Using PBE in ABINIT, the pressure is varied until the band gap of AlGa2BN4 (P3m1) lies within 0.01 eV of 3.14 eV. Before these calculations, all structures were relaxed with PBEsol. Runs are possible at 0, 2, 4, 6 and 8 GPa only, so the answer has to be one of these settings.

With the setting at 0 GPa, the first result is 3.08 eV. Starting at the edge of the range produced a result that was too low. The search therefore continues on the one remaining side with 4 GPa, for which the calculation gives 3.20 eV. From a linear estimate through the last two runs, the target lies near 2.0 GPa, so the next run is at 2 GPa, the closest setting available. It gives 3.14 eV. That result lies close enough to 3.14 eV, so no further run is needed.